Goal: a mean nearest-neighbour distance of 2.0157 Å for Si3Ge2SnC2 (Pm), within 0.0040 Å, set by pressure. All runs are PET-OMAD-S calculations in UPET. Permitted settings for the runs are 0, 5, 10, 15 and 20 GPa. Intermediate values are not available.

Starting at 5 GPa gives 2.0574 Å. Pressure usually brings the atoms closer together. As the value is too high, 10 GPa is the next setting to try. It gives 2.0339 Å. From a straight line through the last two points, the target lies near 13.9 GPa. At 15 GPa, the nearest setting, the result is 2.0145 Å. This is close enough to 2.0157 Å. The search is complete.

The table below lists all runs described above, in the order in which they were made.

```
pressure (GPa),mean nearest-neighbour distance (Å)
5,2.0574
10,2.0339
15,2.0145
```